The exercise asked at which biaxial strain in the (001) plane the in-plane stress of AsTe (rock salt) reached 1.7 GPa, within 0.2 GPa. Calculations with PBEsol in VASP 6.6.1 were used to answer it. Runs could be carried out only at -1, -0.5, +0.5 and +1 %, so the search was restricted to these settings.

The first run, at −0.5 %, gave −0.8 GPa. Given a value that was too low, and given that more stretching needs more tensile stress, the search moved to +0.5 %. The calculation returned 0.8 GPa. According to a straight line through the two latest points, the target lay near +1.06 %. A run at +1 %, as close to this as possible, gave 1.6 GPa. The value was within the tolerance of the target, which ended the search.

All runs from this exercise are collected in the following table in the order in which they were made.

| strain (%) | in-plane stress (GPa) |
|---|---|
| −0.5 | −0.8 |
| 0.5 | 0.8 |
| 1 | 1.6 |